For ZnPbTeS (P4/mmm), the pressure yielding a mean nearest-neighbour distance of 2.839 Å to within 0.001 Å is sought. PBEsol calculations with VASP 6.6.1 are used for this purpose. The accessible settings were limited to 0, 0.5, 1 and 1.5 GPa, and no intermediate values were considered.

A value of 2.845 Å results from the initial calculation at 0 GPa. The current value was too high. Given that pressure usually brings the atoms closer together, a run at 1 GPa was carried out, and 2.833 Å was found.

The target is estimated at roughly 0.50 GPa by a straight line through the last two points. The calculation is performed at the nearest available setting, 0.5 GPa, giving 2.839 Å. This result is within the tolerance, so the search was concluded.